The question is this. At what thickness of a hydrogen-capped film with (010) faces does the ionisation energy of Ge2SnC3 (Imm2) reach 4.225 eV, within 0.006 eV? We answer it with PBE calculations in CP2K 2026.2. The geometries come from an earlier relaxation with PBEsol. We can only run the calculations at 5, 10, 15 and 20 Å.

The first run is at 5 Å. It gives 4.415 eV. The first setting was the outermost one available. Its value was too high. So the remaining choices all lie on one side. We try 15 Å next and obtain 4.242 eV. Closer, but not there yet. Going further, to 20 Å, gives 4.227 eV. That is close enough to 4.225 eV. The search stops after three runs.